Among 11 crystals of space group Cmcm, one with a maximum zone-centre phonon frequency without LO shift of 657 cm⁻¹ is wanted, to within 30 cm⁻¹. The maximum zone-centre phonon frequency without LO shift is obtained for each candidate in turn with PBEsol, using VASP 6.6.1. Previous calculations give the volume per atom for each of the candidates. These values are set out in the table that follows.

| candidate | volume per atom (Å³) |
|---|---|
| CsCuO | 25.447 |
| BaPd | 28.868 |
| InBr | 30.262 |
| Na2SO4 | 12.471 |
| CsAuO | 29.725 |
| CsCuSe2 | 38.123 |
| RbAuSe | 31.980 |
| Li2TeO4 | 11.852 |
| TlCuO | 17.897 |
| NiB | 7.845 |
| CaGa | 24.800 |

Earlier results for crystals of space group Cmcm show that those with a larger volume per atom mostly have a lower maximum zone-centre phonon frequency without LO shift. This trend, which holds for crystals of space group Cmcm, guides the choice of candidates.

The first candidate is InBr, with a maximum zone-centre phonon frequency without LO shift of 100 cm⁻¹.

Since the result falls short of the target, Na2SO4 is chosen next for its smaller volume per atom of 12.471 Å³. Its value is 1150 cm⁻¹.

The last two results, taken on a straight line, point to a volume per atom of about 20.824 Å³. Of those still untried, TlCuO (17.897 Å³) lies closest, and it gives 601 cm⁻¹.

The search ends here without a result. By the rule applied and the data gathered, the volume per atom of the wanted crystal ought to lie between 12.471 Å³ and 17.897 Å³. No remaining candidate has a value in this window. The closest approach was 601 cm⁻¹, for TlCuO.